## Control of the change in volume per atom of HfPbSO2 (P4/mmm) through the pressure

Using PBE in VASP, we searched for the pressure at which HfPbSO2 (P4/mmm) has a change in volume per atom of −4.06 %, within 0.30 %. Only 2.5, 5, 7.5 and 10 GPa are available as settings for the runs.

At 7.5 GPa, the result is −5.63 %. Too low. The next run, at 10 GPa, shows which way to go: it gives −7.16 %.

From a straight line through the last two results, the target lies at about 4.9 GPa. At 5 GPa, the closest setting, the value is −3.95 %. This meets the target within the tolerance. The search required three runs.